Screening of films that contain hydrogen for a target electron affinity

Calculations with PBE0@PBE in GPAW are performed on one candidate at a time to find which of 8 films that contain hydrogen has an electron affinity of 2.8 eV, within 0.1 eV. The crystal structures had previously been relaxed with r2SCAN.

The band gap of each candidate, known from earlier calculations, is listed in the following table.

```
candidate       crystal structure    film  band gap (eV)
Li4HN(001)                 I4_1/a   9.8 Å            2.6
K2HBrO(100)                P2_1/m  12.6 Å            5.7
H4BrN(110)                  P-43m  14.0 Å            5.7
Na2PtH6(111)                Fm-3m  12.5 Å            5.5
CaGaGeH(11-20)               P3m1   4.2 Å            1.7
InHO2(100)                 Pmn2_1  10.0 Å            4.0
LiH(001)                rock salt  22.1 Å            3.9
KHF2(100)                  I4/mcm  11.2 Å            9.8
```

For films that contain hydrogen, it is known from earlier results that the electron affinity is mostly smaller where the band gap is larger. This relation served as a guide in the search.

1. Calculation of KHF2(100) as the first candidate yields 0.7 eV.
2. To raise the result, a crystal with a smaller band gap is selected: K2HBrO(100) (5.7 eV). Its calculation yields 0.6 eV.
3. The value for K2HBrO(100) does not follow the rule of thumb and lies further from the target. Other factors besides the band gap must therefore play a role, and the search goes on. To raise the result, a crystal with a smaller band gap is selected: Li4HN(001) (2.6 eV). Its calculation yields 1.0 eV.
4. This result is too low, so a crystal with a smaller band gap is taken next: CaGaGeH(11-20), with a band gap of 1.7 eV. It gives 2.8 eV.

This crystal meets the target within the tolerance and is thus the one being looked for.